## The maximum zone-centre phonon frequency without LO shift across crystals of space group R32 and how to locate a target value

Among 12 crystals of space group R32, we look for a maximum zone-centre phonon frequency without LO shift of 646.09 cm⁻¹, within 20.00 cm⁻¹. The maximum zone-centre phonon frequency without LO shift of each candidate is calculated in turn, with PET-OMAD-S in UPET 0.3.1.

For each candidate, the mean nearest-neighbour distance is known from previous calculations. We list these values first.

| candidate | mean nearest-neighbour distance (Å) |
|---|---|
| Au5Sb | 2.8949 |
| Ni3S2 | 2.2178 |
| TaV2N3 | 2.0814 |
| Au5Sn | 2.8890 |
| TaW2N3 | 2.1898 |
| TaNb2N3 | 2.2118 |
| BaZrAl2O6 | 1.9931 |
| Sc5AlN6 | 2.0564 |
| Ta3Nb3Ge2 | 2.6304 |
| Ag5Sn | 2.8995 |
| AlGaO3 | 1.8976 |
| Al2Ru3Mo3 | 2.4864 |

Among crystals of space group R32, a larger mean nearest-neighbour distance has mostly gone with a lower maximum zone-centre phonon frequency without LO shift in earlier results. This tells us where to look first.

The first candidate is Au5Sb, and its maximum zone-centre phonon frequency without LO shift comes out as 129.17 cm⁻¹.

The result is below the target, so the next candidate should have a smaller mean nearest-neighbour distance. We take Sc5AlN6, whose mean nearest-neighbour distance is 2.0564 Å, and get 657.34 cm⁻¹.

That is within the tolerance, so this crystal is the one we wanted.